This search asks which biaxial strain in the (0001) plane gives AlGa3O6 (R3) a minimum direct gap of 4.4 eV, within 0.1 eV. The calculations are done with HSE06@PBE in GPAW 26.7.0. Structural relaxation was done in a separate step with PBE, ahead of these calculations. Runs can be done at -3, -1.5, 0, +1.5 and +3 %, but not at any setting in between or beyond.

The first run, at 0 %, gives 4.8 eV. We are above the target, and with only one run we cannot say which way to go. Trying -1.5 % gives 5.0 eV. Drawing a straight line through the last two points puts the target near +3.0 %, so we run at +3 %, the closest setting available, and get 4.0 eV. A straight line through the last two runs reaches the target at about +1.2 %. The nearest available setting is +1.5 %, which gives 4.4 eV. This result is close enough, so no further runs are needed.